This section searches 11 crystals of two elements for one with a mean nearest-neighbour distance of 2.0192 Å within 0.0500 Å. Each candidate's mean nearest-neighbour distance is calculated in turn with PET-MAD-S 1.6+D3(BJ), using UPET. The table below lists the known mean atomic mass of each candidate.

```
candidate    structure  mean atomic mass (u)
In2Se3            Pnma                  93.3
RbN3            P4/mmm                  31.9
As2Te3            R-3m                 106.5
RuGe             P2_13                  86.8
CN                Pnnm                  13.0
SnC               P3m1                  65.4
CaTe         rock salt                  83.8
TiS3            P2_1/m                  36.0
ZnSe       zinc blende                  72.2
PbF4            I4/mmm                  56.6
MgTe          wurtzite                  76.0
```

Earlier results for crystals of two elements show that those with a higher mean atomic mass mostly have a larger mean nearest-neighbour distance, and this guides the choice of candidates.

A first calculation, for In2Se3, returns 2.5923 Å. With the value above the target, a candidate with a lower mean atomic mass is needed, and SnC (65.4 u) gives 2.1775 Å. Drawing a straight line through the two latest results gives a mean atomic mass of about 54.8 u. PbF4, with 56.6 u, is the nearest of those remaining and gives 2.0423 Å. With this the search is complete after three runs: this is the crystal required.